The aim is to find, among 11 crystals that contain rhenium, one with a density of states near the Fermi level of 0.216 states/eV per atom to within 0.020 states/eV per atom. Candidates are calculated one after another using PBEsol in the unnamed plane-wave code.

For each candidate, the mean nearest-neighbour distance is known from earlier calculations and is given here.

| candidate | mean nearest-neighbour distance (Å) |
|---|---|
| Nb2VRe (P2/m) | 2.695 |
| AlRe2B2 (Cmmm) | 2.114 |
| YReSi (P4/nmm) | 2.653 |
| CrReTe6 (P4/m) | 2.571 |
| Ga2Re (P6_3/mmc) | 2.486 |
| CrReSe6 (P4/m) | 2.369 |
| CsRe2P2 (I4/mmm) | 2.644 |
| Zr2V2ReW (C2/m) | 2.747 |
| TaNb2Re (P2/m) | 2.736 |
| Sr2VReO6 (Fm-3m) | 2.086 |
| ReB2 (P6_3/mmc) | 1.952 |

Earlier results for crystals that contain rhenium show that those with a larger mean nearest-neighbour distance mostly have a higher density of states near the Fermi level, and this guides the choice.

First in line is TaNb2Re. Its calculated density of states near the Fermi level is 0.674 states/eV per atom. A smaller mean nearest-neighbour distance is needed after this high result, and Sr2VReO6, at 2.086 Å, is calculated next, giving 0.421 states/eV per atom. Since the result exceeds the target, the next candidate is ReB2, with a smaller mean nearest-neighbour distance of 1.952 Å. Its result is 0.210 states/eV per atom. In total three runs were needed to find the crystal that was looked for.